# Control of the mean nearest-neighbour distance of Sr2HfSnO6 (C2/m) by way of the pressure

The aim is to find the pressure at which Sr2HfSnO6 (C2/m) has a mean nearest-neighbour distance of 2.1442 Å, to within 0.0010 Å. Each run uses optB88-vdW in CP2K 2026.2. The accessible settings are limited to 0, 1.5, 3 and 4.5 GPa.

The first run, at 0 GPa, gives 2.1637 Å. So far the result is too high. It is known that pressure usually brings the atoms closer together. The search therefore moves to 3 GPa, which gives 2.1506 Å. A linear estimate from the last two results puts the target near 4.5 GPa. The closest setting available, 4.5 GPa, gives 2.1446 Å. This is within the tolerance, and the search ends.